# Finding the pressure that gives MgGeN2 (R3m) its wanted volume per atom

At which pressure does the volume per atom of MgGeN2 (R3m) reach 11.228 Å³, within 0.050 Å³? Calculations with PET-OMAD-S in UPET answer this. Only the settings 0, 5, 10 and 15 GPa are available for a run, and the search stays within them.

Starting at 5 GPa, we find 11.579 Å³.

So far the value is too high. We know that pressure lowers the volume per atom. This points to 10 GPa as the next setting, and it yields 11.243 Å³. The search ends here, since the result matches 11.228 Å³ within the tolerance.